Tuning the mean nearest-neighbour distance of MoN (WC type) by biaxial strain in the (0001) plane

The question here concerns MoN (WC type): for what biaxial strain in the (0001) plane is its mean nearest-neighbour distance equal to 2.173 Å, within 0.001 Å? I address it with PET-OMat-S, as implemented in UPET. The available data are limited to the settings -3, -1.5, 0, +1.5 and +3 %.

At +1.5 %, the starting point, the result is 2.195 Å. The search has so far produced a value that is too high. As stretching a crystal usually moves its atoms apart, the setting to try next is −1.5 %. Its result is 2.180 Å.

A linear estimate from the last two results places the target near −2.9 %. I therefore ran at −3 %, the closest setting available, which gives 2.173 Å. The result falls within the tolerance, and three runs were enough to reach it.